Search over biaxial strain in the (001) plane for a set minimum direct gap of CsI (rock salt)

At what biaxial strain in the (001) plane does the minimum direct gap of CsI (rock salt) reach 3.910 eV, within 0.010 eV? To be settled by PBEsol calculations in GPAW. Possible settings for the runs: -3, -1.5, 0, +1.5 and +3 % only.

At +3 % the result is 3.775 eV. A value below the target at the end of the range leaves only one direction open. The run with 0 % comes next and gives 3.910 eV. Inside the tolerance, so search finished. Total: two runs.